You wanted to know what biaxial strain in the (110) plane brings the mean nearest-neighbour distance of AlP (zinc blende) to 2.4007 Å, give or take 0.0040 Å. I ran GFN1-xTB calculations in tblite to find out. I should mention that I'm limited to -1.2, 0, +1.2 and +2.4 %, and runs at any other setting aren't possible.

The first run, at +1.2 %, gave 2.4140 Å. So far the value had come out too high. As stretching a crystal usually moves its atoms apart, the sensible next step was 0 %, and that run gave 2.4082 Å.

Drawing a straight line through the last two results gives about −1.6 % for the target. The closest setting I could use was −1.2 %, and there the result was 2.3880 Å. None of the available settings gets within the tolerance. The target of 2.4007 Å sits between the results for −1.2 % and 0 %, adjacent settings, and the better of them is 0 % with 2.4082 Å. A linear interpolation suggests the target would be reached at about −0.4 %.